## Crystals that contain tellurium screened for a given density

This search looked among 11 crystals that contain tellurium for one with a density of 5.864 g/cm³, within 0.060 g/cm³, calculating one candidate after another with PBE in CP2K. The mean atomic mass of each candidate was already known and is listed below.

```
candidate,structure,mean atomic mass (u)
GeSnTeS,R3m,87.75
Cd3TeSeS,P3m1,95.98
WMoTeO9,Amm2,45.95
BaTeO4,I4_1/a,54.82
GeSnTe2,Pm,111.63
SnPbTe2,Pmm2,145.28
TiCdCu2Te4,I-42m,99.72
Ge2SnTe3,I4/mmm,107.80
GeBi2Te3Se,Imm2,136.05
Al2TeC,R3m,48.39
AgSbTeSe,P3m1,109.05
```

Previous results for crystals that contain tellurium indicated that the density mostly rose with the mean atomic mass, those with a higher mean atomic mass having a higher density. The search followed this.

The search began with WMoTeO9, which gave 5.331 g/cm³. Since the value fell short of the target, Al2TeC, with its higher mean atomic mass of 48.39 u, was taken next, giving 4.091 g/cm³. Against the rule of thumb, Al2TeC took the result further from the target. The mean atomic mass was clearly not the only factor, and the search continued. Being too low, the result pointed to a higher mean atomic mass. GeSnTe2 (111.63 u) was calculated next and gave 5.867 g/cm³. This crystal met the target within the tolerance, so the search ended here.